### Electronic permittivity across crystals that contain beryllium

We look for a crystal among 8 crystals that contain beryllium with an electronic permittivity of 2.695. A deviation of up to 0.070 is accepted. Each candidate is calculated separately with Quantum ESPRESSO at the PBE+D3(BJ) level.

Earlier calculations give the band gap of each candidate. The table below lists them.

| candidate | band gap (eV) |
|---|---|
| Be4I5Br3 (P1) | 4.2 |
| BeIBr (Ima2) | 4.4 |
| BeCl2 (fluorite) | 2.0 |
| Be3CS (P3m1) | 1.5 |
| BeBrCl (Ima2) | 5.8 |
| BeCl2 (CdI2 type) | 5.8 |
| BeCl2 (Ibam) | 6.5 |
| BeBr2 (Ibam) | 5.3 |

Earlier results for crystals that contain beryllium show a trend. Those with a larger band gap mostly have a lower electronic permittivity. We use this to guide the choice.

1. For BeIBr, the first candidate, we get 3.509.
2. Too high. We move to a larger band gap and try BeBr2 (5.3 eV). The result is 3.125.
3. Drawing a straight line through the last two results gives a band gap of about 6.3 eV. We pick BeCl2 (Ibam), whose band gap of 6.5 eV is closest. It gives 2.658.

This crystal matches the target within the tolerance. The search is done.